This section determines the share of Ga replaced by In for which the band gap of GaAlP2 (R3m) is 1.603 eV within 0.010 eV. All runs use PW91 in GPAW 26.7.0. The geometries were taken from earlier relaxations with PBEsol. Runs are available at 0, 33.3, 66.7 and 100 % and at no intermediate or further settings.

The first calculation is done at 33.3 % and gives 1.540 eV. The value is below the target, and the direction of change is not yet known, so a second run is done at 0 %, giving 1.601 eV. This meets the target within the tolerance. The search stops here, with two runs made in total.